Tuning the volume per atom of Si6GeSn (R3m) by pressure

We searched for the pressure that brought the volume per atom of Si6GeSn (R3m) to 21.88 Å³, to within 0.04 Å³, using PBE calculations in VASP. Only a fixed set of settings was available for the simulations: 0, 1, 2 and 3 GPa.

A first calculation at 0 GPa yielded 22.46 Å³. The value so far was too high. Since pressure lowers the volume per atom, the next run used 1 GPa, which gave 22.17 Å³. According to a linear estimate from the last two points, the target lay at about 2.0 GPa. The run at 2 GPa, the nearest setting, gave 21.90 Å³. That was close enough to 21.88 Å³, and the search ended after three runs.